# Adjusting biaxial strain in the (001) plane to reach a chosen mean nearest-neighbour distance in Rb2Se (antifluorite)

Goal: a mean nearest-neighbour distance of 3.4618 Å (tolerance 0.0030 Å) for Rb2Se (antifluorite), by adjusting the biaxial strain in the (001) plane. Method: PET-MAD-S 1.6 in UPET. My runs are restricted to a fixed set of settings, namely -1.2, 0, +1.2 and +2.4 %.

The first run, at 0 %, gave 3.4794 Å.

The value so far is too high. Since stretching a crystal usually moves its atoms apart, I moved to −1.2 %, which gave 3.4608 Å.

The result lies within the tolerance of the target, so no further runs are needed.

By interpolation between the runs, the value would equal 3.4618 Å at about −1.14 %.